Goal: a strain normal to the plane of 0.6 % (within 0.1 %) for Si3N4 (P31c), reached by changing the biaxial strain in the (0001) plane. Calculations were done with PBE in VASP 6.6.1. The possible settings were -1, -0.5, +0.5 and +1 %, and runs were restricted to these.

Starting at +0.5 %, we obtained −0.3 %. Because a crystal that is stretched in a plane usually gets thinner across it and the last result was too low, the next setting followed directly: −0.5 %. Its run gave 0.3 %.

The last two runs, joined by a straight line, pointed to about −1.00 %. The next run was at −1 %, the nearest available setting, and gave 0.6 %. This was within the tolerance, so the search ended after three runs.